Which of 14 crystals of space group Pmm2 has a Debye temperature of 182.9 K, within 10.0 K? Candidates are run in turn with MACE-MPA-0 in MACE 0.3.16.

For each candidate, the mean nearest-neighbour distance from earlier calculations is as follows.

```
candidate	mean nearest-neighbour distance (Å)
In3Cu4Sn	2.6310
PdPt5Si5Ge	2.4440
TaWCN	2.1966
FeCoNi2	2.4983
FeCuRe2	2.6253
ZrHfNb2N4	2.2358
Al3In3AsP5	2.4457
Co3Rh	2.5119
BaHf2PbO6	2.2032
Mn2FeCo	2.4433
Co2AgIr	2.5529
SrCaHf2O6	2.1330
CrMoN2	2.0905
RbLiTa2O6	2.0370
```

Guiding rule, from earlier results for crystals of space group Pmm2: the mean nearest-neighbour distance and the Debye temperature mostly move in opposite directions, so a larger mean nearest-neighbour distance points to a lower Debye temperature.

Starting with RbLiTa2O6, the calculated Debye temperature is 462.4 K.

The value exceeds the target. Next is Al3In3AsP5, which has a larger mean nearest-neighbour distance (2.4457 Å). Result: 359.2 K.

Above target. The next candidate, In3Cu4Sn, has a larger mean nearest-neighbour distance of 2.6310 Å and returns 188.2 K.

The value agrees with 182.9 K within tolerance, which identifies this crystal as the one being searched for.